# Selecting by formation energy from a set of crystals that contain indium

Among 11 crystals that contain indium, one with a formation energy of -0.17 eV/atom, within 0.01 eV/atom, is to be found. Candidates are calculated one by one with PBEsol in VASP.

The table below lists the candidates with their mean atomic mass, which is already known.

```
candidate      structure  mean atomic mass (u)
In4Sb2AsP            R3m                   101
Ga6In6Sb2AsP9         Pm                    71
InAuTeSe             R3m                   130
AlGa2InP4             Cm                    51
Zn2Al2GaInO8        C2/m                    36
Ca3In              Fm-3m                    59
InAg2AuPd            R3m                   127
In5P3N2             Imm2                    70
InCuSn                Cm                    99
AlInB4P3N3            Cm                    27
GaIn4BAs3P3           Cm                    71
```

Earlier calculations on crystals that contain indium show that the formation energy mostly increases with the mean atomic mass. This rule, which we apply only to crystals that contain indium, guides the choice. We start with AlInB4P3N3. The calculation gives -0.26 eV/atom. The result is below the target. The next candidate should have a higher mean atomic mass, so we take Zn2Al2GaInO8 (36 u) and obtain -2.20 eV/atom. This goes against our rule of thumb: Zn2Al2GaInO8 lies further from the target. Clearly the mean atomic mass does not decide everything, and the search goes on. Since the value is too low, we look for a higher mean atomic mass. InAuTeSe, at 130 u, gives -0.17 eV/atom. That matches the target of -0.17 eV/atom, and the search is complete.